Finding the share of Ga replaced by Al that gives Ga4SbAs2P (P-42m) a desired lattice parameter a

The question here is at which share of Ga replaced by Al the lattice parameter a of Ga4SbAs2P (P-42m) reaches 5.8019 Å, within 0.0005 Å. Calculations with PBE in the unnamed code are used to answer it. Calculations are available only at the following settings: 0, 25, 50, 75 and 100 %.

A first calculation at 0 % yields 5.8110 Å. Starting at the limit of the range, the first run gave too high a value. The remaining settings all lie on one side of it. Of these, 50 % comes next. Its run gives 5.8019 Å. With that, the target is met within the tolerance, and the search ends.